The question was which of 12 crystals that contain gallium came to an elastic constant C11 of 265.16 GPa, within 9.00 GPa. Candidates were calculated one after the other with PBEsol in the unnamed plane-wave code. Earlier calculations had given the formation energy for every candidate. These values are listed below.

```
candidate      structure  formation energy (eV/atom)
GaInTe2           I4/mcm                       -0.27
Sc3GaInN5            R3m                       -1.20
Al2GaB3Sb6          P3m1                        0.31
Al2Ga4P3N3          P3m1                       -0.46
AlGaIn4As6          P3m1                       -0.22
AlGaCu2O4           R-3m                       -1.74
Al3GaCd4As4S4        R3m                       -0.55
Ga2CuAgSe4           I-4                       -0.43
GaInHgTe4            I-4                       -0.26
Al2GaSbAs2          P3m1                       -0.26
ScGaN2              P3m1                       -1.12
GaNi4Ge3           Im-3m                       -0.19
```

Previous results for crystals that contain gallium had shown that the elastic constant C11 was mostly lower where the formation energy was higher. This was used to pick candidates. Run 1 was on Al2GaB3Sb6. The elastic constant C11 came to 108.46 GPa. Since the value was too low, the next candidate needed a lower formation energy. Al3GaCd4As4S4, at -0.55 eV/atom, was run and gave 108.64 GPa. Below target, so the search went to Sc3GaInN5, whose formation energy of -1.20 eV/atom is lower. Result: 398.44 GPa. The last two results, joined by a straight line, placed the target near a formation energy of -0.90 eV/atom. The nearest candidate left, ScGaN2 at -1.12 eV/atom, was run next and gave 259.83 GPa. That matched the target of 265.16 GPa within the tolerance, and the search among crystals stopped here.